Goal: find the strain along [010] under uniaxial stress at which the mean nearest-neighbour distance of TiGa2O5 (C2/c) reaches 1.9299 Å, within 0.0004 Å. Calculated with PBE in VASP. The available settings are -0.8, 0, +0.8 and +1.6 %. Nothing in between can be run.

First run at -0.8 %: 1.9275 Å. The result is too low. From physics, stretching a crystal usually moves its atoms apart. So the search goes to +0.8 %. It gives 1.9330 Å. From a straight line through the last two results: about -0.10 %. Nearest setting, 0 %, gives 1.9302 Å. This meets the target of 1.9299 Å. Done after three runs.